**Te2C (Pa-3): volume per atom as a function of pressure**

The question addressed was at what pressure the volume per atom of Te2C (Pa-3) would be 31.171 Å³, with a tolerance of 0.500 Å³. It was answered by a series of rev-vdW-DF2 calculations in CP2K. No settings other than 0, 1.5, 3 and 6 GPa could be used for the runs.

A first calculation was carried out at 6 GPa and gave 26.779 Å³.

The current value was too low, and because pressure lowers the volume per atom, the search turned to the side this implied. At 3 GPa the result was 29.697 Å³.

A straight line through the last two results reached the target at about 1.5 GPa. The nearest available setting was 1.5 GPa, which gave 32.075 Å³.

The search therefore found no suitable setting. Of the two neighbouring settings 1.5 GPa and 3 GPa, whose results lay on either side of the target of 31.171 Å³, 1.5 GPa was closer, with 32.075 Å³. Linear interpolation gave an estimate of about 2.1 GPa.